This search determines the pressure that brings the lattice parameter c of HfTiMo2 (P2/m) to 5.394 Å (tolerance 0.004 Å). Each run is a PBE calculation in CP2K. Runs are available only at 0, 1.5, 3, 4.5 and 6 GPa.

A first calculation at 0 GPa yields 5.447 Å. Because pressure usually shortens the lattice parameters, a value that is too high calls for a move toward 3 GPa. That run gives 5.411 Å. A linear estimate from the last two runs puts the target near 4.4 GPa. The closest setting available is 4.5 GPa, and it yields 5.394 Å. The value falls inside the tolerance, and the search ends here.